Which strain along [100] under uniaxial stress brings the density of TaWO4 (P-42_1m) to 10.243 g/cm³? We accept results within 0.006 g/cm³. Each run is done with VASP 6.6.1 at the r2SCAN level. Runs are only possible at -3, -1.5, 0, +1.5 and +3 %.

We start at 0 %. The result is 10.292 g/cm³. The last result is too high. The relevant physics is that stretching a crystal usually lowers its density. +1.5 % lies on the side this suggests. Its result is 10.264 g/cm³. A linear estimate from the last two points puts the target near +2.6 %. We run +3 %, the closest setting. It gives 10.241 g/cm³. That is within the tolerance of the target. The search ends here.